The task is to find, among 12 crystals of three elements, a crystal with a transverse speed of sound of 2.167 km/s within 0.100 km/s. We use PBEsol in the unnamed plane-wave code and treat the candidates one by one.

Before any calculation, we have the mean atomic mass of every candidate, as follows.

\begin{tabular}{lr}
\hline
candidate & mean atomic mass (u) \\
\hline
InAlN2 (P-4m2) & 42.5 \\
MgSn2P2 (R-3m) & 64.7 \\
Cd3PbS4 (Pm-3m) & 84.1 \\
ScVMo2 (P2/m) & 71.9 \\
In2Au2Sn (P-3m1) & 148.5 \\
Ta2WN3 (P-62m) & 98.0 \\
MgZn4S5 (Imm2) & 44.6 \\
TiAgIr2 (P4/mmm) & 135.0 \\
Si3Ge3N8 (C2) & 29.6 \\
MgSiO3 (R-3) & 20.1 \\
Mg2ZrO4 (I-42d) & 29.1 \\
Ca2Cl3F (Pmn2\_1) & 34.3 \\
\hline
\end{tabular}

The choice of the next candidate follows a trend seen in earlier results for crystals of three elements: a higher mean atomic mass mostly comes with a lower transverse speed of sound. The search starts with Mg2ZrO4. Its transverse speed of sound is 2.759 km/s. Since the result exceeds the target, the next candidate has a higher mean atomic mass. We take MgZn4S5 (44.6 u) and find 2.827 km/s. Contrary to the rule of thumb, MgZn4S5 takes us further from the target. The mean atomic mass alone does not decide the outcome, and the search goes on. We are above the target and move to MgSn2P2, whose mean atomic mass of 64.7 u is higher. This gives 2.516 km/s. From a linear estimate through the last two points, the target requires a mean atomic mass near 87.3 u. The nearest remaining candidate is Cd3PbS4, at 84.1 u, which gives 2.234 km/s. With this crystal the search reaches its goal. It takes four runs in all.